This section asks one question. What strain along [11-20] under uniaxial stress gives ZnGeO3 (R3c) a band gap of 1.540 eV, within 0.006 eV? Runs with PBEsol in VASP settle it. The available settings are -2, -1, 0, +1 and +2 %. No others can be used.

A first run at 0 % gives 1.638 eV. This value is too high. With only one run, the direction is open. A second run at −2 % gives 1.653 eV. The value moved away from the target. We try the other direction, at +1 %. It yields 1.591 eV. The direction was right, the step too short. A run at +2 % goes further and gives 1.539 eV. This is close enough to the target of 1.540 eV. The search stops here. An interpolation between the runs gives about +1.98 % for exactly 1.540 eV.